The biaxial strain in the (001) plane required for a chosen mean nearest-neighbour distance in Sn (I4_1/amd)

In this exercise, the biaxial strain in the (001) plane is varied until the mean nearest-neighbour distance of Sn (I4_1/amd) equals 3.062 Å within 0.004 Å. The values are calculated with PBE using SIESTA 5.4.2. Only the settings -1, 0, +1 and +2 % may be used for runs. Intermediate values are not accessible.

The first run, at 0 %, gives 3.091 Å.

We know from physics that stretching a crystal usually moves its atoms apart. With the present value too high, the appropriate next setting is −1 %, and the calculation there gives 3.064 Å. This value is close enough to 3.062 Å, and the search is complete after two runs.